We now seek, among 8 sheets that contain bismuth, a crystal with an electron affinity of 4.715 eV, allowing 0.010 eV. The electron affinity is obtained with LDA in CP2K for one candidate after another. Before these calculations were made, the structures were relaxed with r2SCAN+D3(BJ), a different method. Earlier calculations give the band gap of every candidate. These values are collected in the following table.

```
candidate             form  band gap (eV)
Bi2Te3        single layer          0.884
Bi3SbTe6          2 layers          0.574
GeBiTe3           2 layers          0.633
BiSb5Te9      single layer          0.671
Bi2Sb2Te5Se       3 layers          0.323
Bi5SbTe9          2 layers          0.580
AgBiP2Se6         4 layers          1.102
In2Bi2Sb2Te9      2 layers          0.259
```

The choice is guided by what earlier results show for sheets that contain bismuth: a larger band gap usually comes with a smaller electron affinity.

Starting with In2Bi2Sb2Te9, we find an electron affinity of 5.020 eV. Too high. Following the rule of thumb, we choose BiSb5Te9, whose band gap of 0.671 eV is larger, and find 4.582 eV. A straight line through the last two results puts the target at a band gap of about 0.546 eV. Of the remaining candidates, Bi3SbTe6 comes nearest, at 0.574 eV, and it gives 4.708 eV. This crystal is therefore the one we were looking for.